Question: at what biaxial strain in the (0001) plane does the maximum zone-centre phonon frequency without LO shift of ZnGeN2 (R-3m) reach 628 cm⁻¹, within 2 cm⁻¹? I answered this with PBE calculations in CP2K 2026.2. Only -3.6, -2.4, -1.2 and 0 % can be run, and nothing in between.

The initial calculation at -1.2 % gives 612 cm⁻¹. Below the target, and one run cannot tell which way to move. At 0 %: 596 cm⁻¹. From a linear estimate the target lies at about -2.4 %, so next is -2.4 %, the closest available. It gives 628 cm⁻¹. That is within the tolerance of the target, so the search stops here after three runs.